Which of 9 crystals of 5 elements has a longitudinal speed of sound of 4.0 km/s, within 0.1 km/s? Each candidate is calculated in turn. The calculations use MACE-MPA-0 in MACE. For each candidate, the volume per atom is known from previous calculations. The table collects these values.

| candidate | volume per atom (Å³) |
|---|---|
| Cd2Bi2S4IBr (Cm) | 27.539 |
| MgCu2GeSe2S2 (C2) | 21.505 |
| GaInAg2TeSe3 (P1) | 28.866 |
| LaTiAlPbO6 (P4_2/mmc) | 11.848 |
| Ga3B2SbAs3N3 (P31m) | 15.384 |
| Zn6Cd6Te2SeS9 (P31m) | 25.067 |
| Ba2ZrHfAg4O8 (P-1) | 18.728 |
| Y2Ti4AgAuO12 (Pm) | 12.201 |
| AlGa3In2AsP5 (Cm) | 23.151 |

The candidates are crystals of 5 elements. For such crystals of 5 elements, earlier results link a larger volume per atom with a lower longitudinal speed of sound in most cases. The choice relies on this link.

First candidate: Y2Ti4AgAuO12. The calculation gives 5.3 km/s. This lies above the target. The search moves to a larger volume per atom. The candidate is Ba2ZrHfAg4O8 (18.728 Å³), and it gives 4.4 km/s. Drawn straight through the last two results, the line meets the target near 21.629 Å³ in volume per atom. MgCu2GeSe2S2 comes nearest of the rest, at 21.505 Å³. The value is 4.6 km/s. For MgCu2GeSe2S2, the value went the wrong way. The rule of thumb failed here. The volume per atom alone does not decide. The search continues. With the result above the target, we turn to a larger volume per atom. The candidate Zn6Cd6Te2SeS9 has a volume per atom of 25.067 Å³ and gives 4.1 km/s. It matches the target of 4.0 km/s. The search stops after four runs.